For NbFeSb (half-Heusler), the aim is an entropy at 298 K of 29.8 J/(K·mol of atoms) within 0.1 J/(K·mol of atoms). The share of Fe replaced by Ru is varied, and each setting is calculated with PBEsol in VASP. The available settings for this search are 0, 25, 50, 75 and 100 %, so the answer has to be taken from these alone.

We begin at 0 %, which yields 27.7 J/(K·mol of atoms). The starting setting was at one end of the range, and the value it produced is too low. This leaves only settings on one side to try. We therefore continue with 50 %, which yields 29.2 J/(K·mol of atoms). A straight line through the last two runs reaches the target at about 70 %. The nearest available setting is 75 %, which gives 29.8 J/(K·mol of atoms). The search is therefore complete after three runs.